## Tuning the density of MgPbTeSe (P3m1) by pressure

This search concerns MgPbTeSe (P3m1): which pressure gives a density of 5.5 g/cm³, within 0.1 g/cm³? Each run is a CHGNet 0.3.0 calculation in the chgnet package. Only the settings 0, 1.5, 3 and 4.5 GPa are available, so the search is limited to these values.

The first run, at 0 GPa, gives 5.3 g/cm³. So far the result is too low. We know that pressure raises the density, so the next run uses 3 GPa. It gives 5.8 g/cm³. A straight line through the last two runs reaches the target at about 1.2 GPa. The nearest available setting is 1.5 GPa, which gives 5.6 g/cm³. This is within the tolerance, so the search ends here.